The question here is which share of Ga replaced by Al gives Ga3InSb2As2 (Pm) a density of 4.967 g/cm³, within 0.050 g/cm³. It is answered by a series of LDA calculations in CP2K 2026.2. Calculations are available only at the settings 0, 33.3, 66.7 and 100 %.

At 100 %, the first calculation yields 4.624 g/cm³. The result of the first run, made at an end of the range, is too low. Only settings on one side are left, and 66.7 % comes next, giving 4.968 g/cm³. That result is within the tolerance, and the search is complete after two runs.